# Tuning the volume per atom of P (black phosphorus) through the isotropic strain

We ask at which isotropic strain the volume per atom of P (black phosphorus) reaches 16.65 Å³ within 0.04 Å³, and answer this with PBE+D3(BJ) calculations in the unnamed code. We compute this quantity only at -2.29, -2.06, -1.65, -0.76, -0.32 and 0 %.

Starting at 0 %, we obtain a value of 17.63 Å³. Because a stretched lattice has more volume per atom and the present value is too high, we choose -1.65 % as the next setting. It gives 16.74 Å³. Moving further, to -2.06 %, gives 16.53 Å³, as the previous step went the right way but stopped short of the target. The neighbouring settings -2.06 % and -1.65 % bracket the target of 16.65 Å³, yet both results lie outside the tolerance. Setting -1.65 % comes closest at 16.74 Å³. Linear interpolation between the two places the target near -1.83 %.